The aim is to find which of 9 crystals of space group P6_3/mmc that contain silicon has a density of 9.341 g/cm³, to within 0.200 g/cm³. The density is calculated for one candidate at a time with PET-OMat-S in UPET.

Known values of mean atomic mass for the candidates are as follows.

```
candidate  mean atomic mass (u)
Ni2Si                        48
Fe2Si                        47
Pd2Si                        80
Pt2Si                       139
CoSi                         44
MnNiSi                       47
GaSiN2                       31
LaZnSi                       77
CoNiSi                       49
```

For crystals of space group P6_3/mmc that contain silicon, previous results suggest that the density is mostly higher when the mean atomic mass is higher, and the candidates are chosen with this in mind.

Starting with Fe2Si, the result is 6.868 g/cm³.

As the result is too low, the search moves to a higher mean atomic mass, choosing LaZnSi (77 u). This gives 5.691 g/cm³.

The result for LaZnSi moved away from the target, against the rule of thumb, so the mean atomic mass is not all that counts. As the result is too low, the search moves to a higher mean atomic mass, choosing Pt2Si (139 u). This gives 15.264 g/cm³.

Since this lies above the target, the next candidate is Pd2Si, with a lower mean atomic mass of 80 u. It gives 9.248 g/cm³.

This is the crystal that matches 9.341 g/cm³, so the search finishes here.